### Finding the share of Zn replaced by Mg that gives Zn3Be2O5 (Imm2) the lattice parameter c we want

Our task is to find the share of Zn replaced by Mg at which Zn3Be2O5 (Imm2) has a lattice parameter c of 3.92 Å, within 0.01 Å. We shall do this by running PBEsol calculations in VASP. Each calculation has to use one of the settings listed here: 0, 33.3, 66.7 and 100 %.

Starting at 33.3 %, we obtain 4.14 Å. The value is too high, but with only one run we do not yet know which direction to take. A second run at 66.7 % gives 4.10 Å. The direction was right and the step too small, so we try 100 % next. It gives 3.92 Å. This lies within the tolerance, so the search is finished after three runs.